The goal is to find, among 14 crystals of space group Cm, one with an effective electron mass of 0.089 mₑ ± 0.020 mₑ. Each candidate is calculated with PBE in SIESTA.

Known values of minimum direct gap from earlier calculations are collected here for all candidates.

```json
[
  {"candidate": "MgCd2HgTe4", "minimum direct gap (eV)": 0.8},
  {"candidate": "Rb2BrClO6", "minimum direct gap (eV)": 3.6},
  {"candidate": "AlInO3", "minimum direct gap (eV)": 2.0},
  {"candidate": "Al2In3As5", "minimum direct gap (eV)": 0.4},
  {"candidate": "Y3AlGa2N6", "minimum direct gap (eV)": 1.8},
  {"candidate": "GaInBP3", "minimum direct gap (eV)": 0.3},
  {"candidate": "Al5InAs3P3", "minimum direct gap (eV)": 1.4},
  {"candidate": "YSc2Ga3N6", "minimum direct gap (eV)": 1.0},
  {"candidate": "YAlO3", "minimum direct gap (eV)": 3.6},
  {"candidate": "MgZnSn2O6", "minimum direct gap (eV)": 1.4},
  {"candidate": "Cd3HgS4", "minimum direct gap (eV)": 0.8},
  {"candidate": "LuAlGa2O6", "minimum direct gap (eV)": 2.4},
  {"candidate": "Al6Sb2As3P", "minimum direct gap (eV)": 1.0},
  {"candidate": "InB2N3", "minimum direct gap (eV)": 2.6}
]
```

The choice of candidate follows a trend seen in earlier results for crystals of space group Cm: a larger minimum direct gap mostly comes with a larger effective electron mass.

The first candidate is YSc2Ga3N6, with an effective electron mass of 0.182 mₑ. That is too high, so a crystal with a smaller minimum direct gap comes next: Al2In3As5, with a minimum direct gap of 0.4 eV. It gives 0.032 mₑ. The value falls short. MgCd2HgTe4, with a larger minimum direct gap of 0.8 eV, is tried next and gives 0.073 mₑ. This crystal meets the target of 0.089 mₑ within tolerance, so the search stops.